At which pressure does the mean nearest-neighbour distance of Ni4SiGe3 (Pm) reach 2.292 Å, to within 0.001 Å? Calculations with PBEsol in GPAW are used to find out. The choice of settings is limited to 0, 1.5, 3 and 6 GPa, and no further values can be calculated.

The search starts at 0 GPa. The result there is 2.310 Å. So far the result is too high. Given that pressure usually brings the atoms closer together, the setting on the side indicated is 1.5 GPa, and it yields 2.305 Å.

A straight line through the last two runs reaches the target at about 5.4 GPa. The nearest available setting is 6 GPa, which gives 2.292 Å. That is close enough to the target to count, and the search ends here.